Pressure and the volume per atom of K2MgCrF6 (I4/mmm)

At which pressure does the volume per atom of K2MgCrF6 (I4/mmm) reach 13.60 Å³, within 0.09 Å³? Calculations with CHGNet 0.3.0 in the chgnet package answer this. The available settings are 0, 2.5, 5 and 10 GPa. No others can be used.

A first run at 0 GPa gives 14.40 Å³. A value that is too high calls for a change of setting. Since pressure lowers the volume per atom, the change went toward 2.5 GPa. This gave 13.82 Å³. The step helped but was too small. Going on to 10 GPa gives 12.68 Å³. By a linear estimate from the last two runs, the target lies near 3.9 GPa. The closest setting is 5 GPa. Its result is 13.36 Å³. Between the neighbouring settings 2.5 GPa and 5 GPa, the result passes the target of 13.60 Å³. Neither result is within the tolerance. The closest value is 13.82 Å³, from 2.5 GPa. A straight line between the two points meets the target at about 3.7 GPa.